This page records a search for the strain along [0001] under uniaxial stress at which the band gap of Si3Ge3N8 (P-6) comes to 3.257 eV, with a tolerance of 0.004 eV. All runs use PBE in GPAW 26.7.0. For the structures, we used geometries relaxed with PBEsol. The set of possible runs is fixed: -1, -0.5, 0, +0.5 and +1 %.

We start at 0 %, which gives 3.268 eV. Too high, then, and with one run there is no telling which direction helps. A run at -1 % follows and yields 3.291 eV. A linear estimate from the last two runs gives about +0.48 %. The nearest setting we can use is +0.5 %, and it yields 3.249 eV. No setting meets the tolerance. The target of 3.257 eV lies between the results for 0 % and +0.5 %, which are neighbours among the available settings, but neither is close enough. The nearer of the two is +0.5 %, at 3.249 eV. A straight line between the two results reaches the target at about +0.29 %.